# Selection of a crystal with a target in-plane Young's modulus from sheets that contain tungsten

The target is an in-plane Young's modulus of 132 N/m, within 2 N/m, among 8 sheets that contain tungsten. The in-plane Young's modulus is obtained for one candidate at a time from PET-MAD-S 1.6 calculations in UPET.

The following table lists the mean nearest-neighbour distance of the candidates, taken from earlier calculations.

```
candidate  mean nearest-neighbour distance (Å)
W2SeS3                                   2.428
WTeSe                                    2.600
WTe2                                     2.751
WO2                                      2.043
WSe2                                     2.535
WMoS4                                    2.408
WSeS                                     2.455
WMoSe4                                   2.527
```

Earlier results for sheets that contain tungsten show that those with a larger mean nearest-neighbour distance mostly have a lower in-plane Young's modulus. This guides the choice of candidates.

For WO2, the first candidate, the calculated in-plane Young's modulus is 231 N/m. Since the value is too high, a candidate with a larger mean nearest-neighbour distance follows, namely WSeS with 2.455 Å. The calculation gives 126 N/m. A straight line through the last two results puts the target at a mean nearest-neighbour distance of about 2.431 Å. Of those left, W2SeS3 comes nearest (2.428 Å), and it gives 133 N/m. This identifies the crystal sought, after three runs.